To identify a crystal with a band gap of 1.12 eV (tolerance 0.08 eV) among 10 crystals of space group Pmm2, candidates were calculated sequentially with PBE+D3(BJ) in ABINIT 10.8.3.

The mean atomic mass of each candidate is already known and is listed below.

```
candidate	mean atomic mass (u)
SrPbAsI	124.2
GaB7P4N4	20.3
B4PN3	14.5
AlGaSbP	62.4
AlB7N8	13.4
Ga4PN3	44.0
AlB3N4	14.4
LiAuICl	91.6
InB7N8	18.9
AlB3PN3	16.6
```

For crystals of space group Pmm2, earlier results indicate that a higher mean atomic mass mostly goes with a smaller band gap. The next candidate is chosen on this basis.

AlB3N4 is calculated first and gives 2.46 eV. Above target. Next is AlGaSbP, with a higher mean atomic mass (62.4 u). Result: 0.30 eV. A straight line through the last two results puts the target at a mean atomic mass of about 44.2 u. Of the remaining candidates, Ga4PN3 comes nearest (44.0 u), and it gives 0.00 eV. Ga4PN3 moved the result away from the target. The mean atomic mass is evidently an incomplete guide, and the search continues. Since the value is below the target, B4PN3 is chosen next for its lower mean atomic mass of 14.5 u. It yields 1.12 eV. The crystal therefore matches the target, and no further candidates are needed.